Calculations with WC in PySCF are used to determine the biaxial strain in the (001) plane at which the band gap of InP (zinc blende) comes to 0.384 eV, within a tolerance of 0.020 eV. It should be kept in mind that the geometries come from a prior relaxation with PBEsol. For this question we are restricted to runs at -1, 0, +1 and +2 %.

The first run, at 0 %, gives 0.546 eV. The result is too high, but a single run leaves the direction open. A second calculation at −1 % gives 0.557 eV.

That step was in the wrong direction, and a run on the other side, at +1 %, yields 0.432 eV. If the last two results are joined by a straight line, the target falls at about +1.8 %. The closest setting on offer is +2 %, which gives 0.321 eV. Between the neighbouring settings +1 % and +2 % the result passes the target of 0.384 eV, but neither of them lands within the tolerance. The search therefore stops here, with +1 % as the closest setting at 0.432 eV. Drawing a straight line between the two results, one would expect to hit the target at about +1.4 %.